Aim: among 15 crystals of space group P-3m1, find one with a mean nearest-neighbour distance of 2.7117 Å, within 0.0300 Å. Candidates are calculated one by one with PET-OMAD-S in UPET. Known in advance for all candidates: the mean atomic mass.

<table>
<tr><th>candidate</th><th>mean atomic mass (u)</th></tr>
<tr><td>Sc5InN6</td><td>35.30</td></tr>
<tr><td>HfTiVN3</td><td>53.22</td></tr>
<tr><td>ZrTaC2</td><td>74.05</td></tr>
<tr><td>Pb3TeSe2</td><td>151.19</td></tr>
<tr><td>Na3I2Br</td><td>67.11</td></tr>
<tr><td>MgTl2C2</td><td>91.42</td></tr>
<tr><td>TiTa</td><td>114.41</td></tr>
<tr><td>Al3Pt2</td><td>94.22</td></tr>
<tr><td>BaAl2C2</td><td>43.06</td></tr>
<tr><td>Ca2HN</td><td>23.79</td></tr>
<tr><td>Y3CuAu2</td><td>120.70</td></tr>
<tr><td>Ca2TiNbSe6</td><td>69.48</td></tr>
<tr><td>Al2CdPt</td><td>90.36</td></tr>
<tr><td>TiTaW2</td><td>149.12</td></tr>
<tr><td>CaAl2Ga2</td><td>46.70</td></tr>
</table>

The choice of candidate relies on earlier results for crystals of space group P-3m1, in which a higher mean atomic mass mostly came with a larger mean nearest-neighbour distance.

For Sc5InN6, calculated first, the result is 2.2402 Å.

Being below the target, this result points to a crystal with a higher mean atomic mass. Al3Pt2, whose mean atomic mass is 94.22 u, gives 2.5130 Å.

The last two results, joined by a straight line, place the target near a mean atomic mass of 137.14 u. Of the remaining candidates, TiTaW2 (149.12 u) is closest. Result 2.7023 Å.

That matches the target within tolerance. The search ends with this crystal.